# Finding the biaxial strain in the (001) plane at which TiSiGe (C2/m) has the desired mean nearest-neighbour distance

Calculations with PBEsol, run in GPAW 26.7.0, are used to find the biaxial strain in the (001) plane that gives TiSiGe (C2/m) a mean nearest-neighbour distance of 2.507 Å within 0.001 Å. Runs can be carried out at the following settings only: -1.2, 0, +1.2 and +2.4 %.

A first run is made at +2.4 %. It gives 2.528 Å. The value obtained is too high. Physically, stretching a crystal usually moves its atoms apart. The search accordingly proceeds to +1.2 %, with a result of 2.521 Å. Drawing a straight line through the last two results places the target at about −1.2 %. The run is made at −1.2 %, the nearest setting, and gives 2.508 Å. The result lies within the tolerance of the target value, so the search is complete after three runs.

A summary of the runs, in the sequence in which they were made, is given below.

\begin{tabular}{lr}
\hline
strain (\%) & mean nearest-neighbour distance (Å) \\
\hline
2.4 & 2.528 \\
1.2 & 2.521 \\
-1.2 & 2.508 \\
\hline
\end{tabular}